# Biaxial strain in the (001) plane required for a given strain normal to the plane of Ti4MnFeO8 (F-43m)

This section determines the biaxial strain in the (001) plane required for Ti4MnFeO8 (F-43m) to reach a strain normal to the plane of -2.04 % within 0.30 %. All runs were performed in VASP at the PBEsol level. The runs are restricted to the settings -2, -1, +1 and +2 %.

The search was started at -1 %, where a value of 1.42 % was obtained. As the result is too high and a crystal that is stretched in a plane usually gets thinner across it, the search was moved accordingly. With +1 %, -1.40 % was obtained.

The last step went in the right direction but not far enough, so the next run was made further on, at +2 %. It gave -2.79 %. Neither +1 % nor +2 % gives a result within the tolerance of the target, although -2.04 % lies between the two. No further settings are available between them. The best result is -1.40 %, obtained with +1 %, and the target corresponds to about +1.5 % on a straight line between the two results.

All runs described above are listed in the following table in the order in which they were carried out.

| strain (%) | normal strain (%) |
|---|---|
| -1 | 1.42 |
| 1 | -1.40 |
| 2 | -2.79 |